### Identifying a crystal of specified Young's modulus among crystals of three elements

Which of 12 crystals of three elements has a Young's modulus of 41.5 GPa, to within 8.0 GPa? To answer this, candidates are calculated one after another with MACE-MPA-0 in MACE 0.3.16. The volume per atom of each candidate is known from earlier calculations and is listed below.

```
candidate  structure  volume per atom (Å³)
Al4P3N          Amm2                 17.79
HfGeO4        P2_1/c                 11.12
Hf5GeN8           Pm                 15.28
TiTaCo6       P4/mmm                 11.93
Fe2Co2Pt         R3m                 12.73
TiCrN2        P4/nmm                  9.10
Zn2HgS3         P3m1                 22.33
NbSiC2         P-4m2                 12.18
Co6NiRh         Pmm2                 11.44
LaAuS2          Pnnm                 25.82
HfSn3Se8        R-3m                 28.11
Hf3TiC4        Pm-3m                 12.13
```

In earlier results for crystals of three elements, the crystals with a larger volume per atom mostly have a lower Young's modulus. The search makes use of this.

Starting with HfGeO4, one obtains a Young's modulus of 250.2 GPa. As the result exceeds the target, the next candidate should have a larger volume per atom. Al4P3N, at 17.79 Å³, is chosen and yields 115.4 GPa. According to a linear estimate based on the last two results, the target corresponds to a volume per atom of about 21.45 Å³. Zn2HgS3, at 22.33 Å³, is the closest candidate remaining and gives 61.2 GPa. A linear estimate from the last two results places the target near a volume per atom of 23.98 Å³. The nearest remaining candidate is LaAuS2, with 25.82 Å³, which yields 40.2 GPa. This result matches the target within the tolerance, so the crystal is the one being looked for. The search required four runs.